### The shear modulus across crystals of space group R3m: looking for a given value

Among 10 crystals of space group R3m, one with a shear modulus of 119.43 GPa is wanted. Results within 4.00 GPa count as a match. The shear modulus comes from MACE-MPA-0 calculations in MACE 0.3.16, done for one candidate after another. We begin with known values. The following table gives the volume per atom of each candidate from earlier calculations.

| candidate | volume per atom (Å³) |
|---|---|
| ZnS | 20.2 |
| TaSi7C8 | 11.0 |
| Cd2Pb3SeS4 | 25.0 |
| Al3CuAg | 15.7 |
| Ga2In3AsN4 | 16.5 |
| Sc3AlInN5 | 11.2 |
| TaNb2Co8Mo | 12.6 |
| TaCoSi2Ge2 | 15.5 |
| Be3CdTe2S2 | 21.7 |
| Ga2In3Sb5 | 33.6 |

Among crystals of space group R3m, a larger volume per atom mostly goes with a lower shear modulus. This is known from earlier results. It helps us choose the next candidate. The first candidate is TaCoSi2Ge2. Its shear modulus comes out as 55.70 GPa. Since the value is too low, the search moves to a smaller volume per atom. The next candidate is Sc3AlInN5, with 11.2 Å³. It gives 118.89 GPa. This crystal meets the target. No further candidates need to be checked.